### Crystals that contain potassium with a target band gap: a computational search

To identify which of 12 crystals that contain potassium has a band gap of 1.1 eV within 0.2 eV, we compute the band gap of individual candidates sequentially with WC in FLEUR. The geometries used here were obtained from an earlier relaxation with PBE. Known values of mean atomic mass for the candidates are given below.

| candidate | structure | mean atomic mass (u) |
|---|---|---|
| K2BrCl | P4/mmm | 48.39 |
| CsKFe4As4 | Cmmm | 69.51 |
| KLaZrTiO6 | P2/m | 41.31 |
| KNaNbSbO6 | F-43m | 37.27 |
| Rb2KGaF6 | Fm-3m | 39.37 |
| K2AgSb | Cmcm | 76.96 |
| K2Zn2CO | P-6m2 | 39.49 |
| K5ICl4 | P4/mmm | 46.42 |
| KAg3O2 | P-3m1 | 65.78 |
| K2IBr | P4/mmm | 71.25 |
| CsKNa2Au4 | Pmmm | 125.73 |
| KF | rock salt | 29.05 |

The choice of the next candidate is informed by earlier results for crystals that contain potassium, in which the band gap tends to be smaller where the mean atomic mass is higher.

The search starts with CsKFe4As4, which gives 0.0 eV. The result being too low, the search proceeds to K2BrCl, whose mean atomic mass of 48.39 u is lower. It returns 3.9 eV. A linear estimate from the two most recent results suggests a mean atomic mass of approximately 63.55 u. The nearest remaining candidate is KAg3O2, with 65.78 u, which yields 1.2 eV. This crystal is therefore the one sought, and the search ends after three runs.